Setting the volume per atom of GaN (zinc blende) through adjustment of the biaxial strain in the (110) plane

The question addressed here is which biaxial strain in the (110) plane gives GaN (zinc blende) a volume per atom of 11.88 Å³, to within 0.03 Å³. Runs are carried out with r2SCAN in the unnamed plane-wave code. The available runs are restricted to 0, +1, +2 and +3 %.

Run one is made at +1 % and gives 11.54 Å³. It is known that stretching a crystal usually gives it more volume. With the present value too low, the search therefore moves to +2 %, which returns 11.72 Å³. The last two points, joined by a straight line, meet the target at around +2.9 %. Taking the nearest available setting, +3 %, the result is 11.89 Å³. The target is reached to within tolerance, and the search ends.